To find the strain along [110] under uniaxial stress at which AlCuTe2 (I-42d) attains a density of 5.166 g/cm³, within 0.005 g/cm³, we performed a series of PBE calculations with GPAW. Since runs are possible only at -2.4, -1.2, 0, +1.2 and +2.4 %, the answer is restricted to these values.

An initial calculation at 0 % yields 5.113 g/cm³. It is known that stretching a crystal usually lowers its density. As the current result was too low, this pointed to −2.4 % as the next setting, and the run there gave 5.168 g/cm³. This is close enough to the target of 5.166 g/cm³ to fall within the tolerance, which ended the search.